This search concerned the biaxial strain in the (001) plane needed for Ni2SiGe (Pmc2_1) to reach an in-plane stress of 3.266 GPa, within 0.600 GPa. The in-plane stress was calculated with PBE+rVV10L, using VASP. The calculations were restricted to the settings -3, -1.5, +1.5 and +3 %, and no other values were accessible.

At -3 %, the first run gave -5.469 GPa.

Because more stretching needs more tensile stress, and the value obtained so far was too low, the appropriate next setting was +1.5 %. It gave 3.474 GPa.

This met the target within the tolerance, which concluded the search.